The volume per atom of ZrTiO4 (Cm) as a function of strain along [010] under uniaxial stress

Using PET-OMAD-S in UPET, we looked for the strain along [010] under uniaxial stress at which the volume per atom of ZrTiO4 (Cm) comes to 13.30 Å³, allowing a deviation of 0.01 Å³. Calculations are available only at -1.6, -0.8, 0, +0.8 and +1.6 %, so the answer is limited to these settings.

Starting at -0.8 %, we obtain 13.26 Å³.

Given that stretching a crystal usually gives it more volume, a value that is too low points toward 0 %, and the run there gave 13.30 Å³. With this the target of 13.30 Å³ is met within the tolerance, and the search is complete.